Out of 11 crystals of space group P4/mmm that contain oxygen, the aim was to find one with a density of 6.08 g/cm³, allowing 0.09 g/cm³. Candidates were calculated one after another with PBEsol in GPAW. The known mean atomic mass of each candidate is given below.

```
candidate  mean atomic mass (u)
SrAsNO2                      42
Ba2YTaO6                     64
TiSnPb2O6                    68
Sc2BiBrO4                    55
MoTe2O9                      41
BaSrCo2O6                    44
Sc2BiClO4                    50
Sc2BiIO4                     61
NaLaNb2O6                    44
LaMgNO                       48
MgFeO2                       28
```

For crystals of space group P4/mmm that contain oxygen, earlier results indicated that a higher mean atomic mass mostly went with a higher density. We used this to choose among the candidates.

Starting with TiSnPb2O6, we found a density of 8.80 g/cm³. Being too high, the result led to the choice of SrAsNO2, a crystal with a lower mean atomic mass of 42 u, which yielded 6.04 g/cm³. The value was close enough to 6.08 g/cm³, and the search stopped with this crystal.